Screening films that contain boron by minimum direct gap

Among 13 films that contain boron, which one reaches a minimum direct gap of 2.541 eV within 0.100 eV? The minimum direct gap is calculated for a single candidate at a time, using r2SCAN in VASP 6.6.1. The following table summarises what earlier calculations tell us about the mean nearest-neighbour distance of each candidate.

| candidate | crystal structure | film | mean nearest-neighbour distance (Å) |
|---|---|---|---|
| SrB6(311) | Pm-3m | 5.0 Å | 1.834 |
| Al2B3As5(100) | C2 | 16.5 Å | 2.170 |
| Al2InBP4(11-20) | P3m1 | 5.6 Å | 2.208 |
| TlBS3(010) | P2_1/c | 17.6 Å | 2.162 |
| Al2GaB3N6(10-10) | P31m | 8.6 Å | 1.594 |
| InBP2(11-20) | R3m | 5.4 Å | 2.074 |
| B3Sb2As(100) | Imm2 | 3.6 Å | 2.056 |
| AlBN2(010) | Cm | 6.7 Å | 1.545 |
| GaBP2(11-20) | R3m | 7.1 Å | 2.035 |
| ZrBN2Cl(100) | I-4m2 | 3.9 Å | 1.646 |
| LiBC(11-20) | P6_3/mmc | 6.9 Å | 1.728 |
| NaBF4(100) | Cmcm | 3.4 Å | 1.545 |
| Al2BAs3(010) | Imm2 | 22.8 Å | 2.225 |

Among films that contain boron, a larger mean nearest-neighbour distance has mostly gone together with a smaller minimum direct gap in earlier results. This helps us decide which candidate to try.

1. TlBS3(010) goes first, with a minimum direct gap of 2.344 eV.
2. Too low, so we move to a smaller mean nearest-neighbour distance and try InBP2(11-20) (2.074 Å). Its result is 0.465 eV.
3. The result for InBP2(11-20) moved away from the target, against the rule of thumb, so the mean nearest-neighbour distance is not all that counts. We carry on with the search. To bring the result up, we choose SrB6(311), whose mean nearest-neighbour distance is smaller at 1.834 Å. The calculation gives 0.325 eV.
4. The rule of thumb fails for SrB6(311), whose result lies further from the target. So the mean nearest-neighbour distance is not all that counts. We continue. To bring the result up, we choose AlBN2(010), whose mean nearest-neighbour distance is smaller at 1.545 Å. The calculation gives 2.490 eV.

Its value matches the target of 2.541 eV within the tolerance, so this is the crystal the search was meant to find.